Using r2SCAN in the unnamed code, the net spin moment per atom of 9 crystals of space group P4/mmm is calculated one candidate at a time until one lies within 0.08 μB of 2.25 μB. All calculations start from structures relaxed with PBEsol. For each candidate, the density of states near the Fermi level from earlier calculations is given in the table.

<table>
<tr><th>candidate</th><th>DOS within 0.2 eV of the Fermi level (states/eV per atom)</th></tr>
<tr><td>MgCoPb2O4</td><td>0.27</td></tr>
<tr><td>MnAl2Ir</td><td>0.48</td></tr>
<tr><td>FeHgPb2O4</td><td>0.11</td></tr>
<tr><td>Fe5Co4Ni</td><td>0.64</td></tr>
<tr><td>Al2CoIr</td><td>0.20</td></tr>
<tr><td>Fe4CoPd5</td><td>0.63</td></tr>
<tr><td>Fe6AgPt</td><td>0.96</td></tr>
<tr><td>Fe5Ni4Pt</td><td>0.60</td></tr>
<tr><td>Sr2TiFeO6</td><td>0.09</td></tr>
</table>

The choice is guided by earlier results for crystals of space group P4/mmm, in which a higher density of states near the Fermi level mostly coincides with a larger net spin moment per atom.

Starting with Sr2TiFeO6, the result is 0.37 μB. Below the target, the search moves to a higher density of states near the Fermi level and takes Fe5Co4Ni (0.64 states/eV per atom). This gives 2.29 μB. This result lies within the tolerance, so this crystal is the one looked for.